## Search among crystals that contain indium for a given band gap

Among 11 crystals that contain indium, one with a band gap of 1.52 eV, within 0.06 eV, is sought. The band gap is obtained with rev-vdW-DF2 in CP2K, one candidate per run. All structures had previously been relaxed with PBEsol. The mean atomic mass is already known for every candidate and is listed below.

```
candidate,mean atomic mass (u)
Ga3InN4 (Cm),47.5
ScAl2InN4 (P2/m),33.7
In5As4P (I-4),90.5
Al2In5N7 (C2),51.9
AlInP2 (R3m),50.9
Al3Ga2InP6 (Cm),43.4
Sc2GaInN4 (P2/m),41.3
YSc2In2N5 (Immm),47.8
KInSe2 (I-42d),78.0
InBP2 (R3m),46.9
AlGa2In3P6 (P3m1),58.1
```

The candidates are crystals that contain indium. For such crystals that contain indium, earlier results link a higher mean atomic mass with a smaller band gap in most cases. The choice relies on this link.

The first candidate is InBP2, with a band gap of 0.00 eV. Below target. Next is Sc2GaInN4, chosen for its lower mean atomic mass (41.3 u), with the result 1.59 eV. On a linear estimate, the target corresponds to a mean atomic mass of about 41.5 u. Among the candidates not yet tried, Al3Ga2InP6 is closest with 43.4 u. Its result is 1.55 eV. The value falls inside the tolerance. This is the crystal the search was for.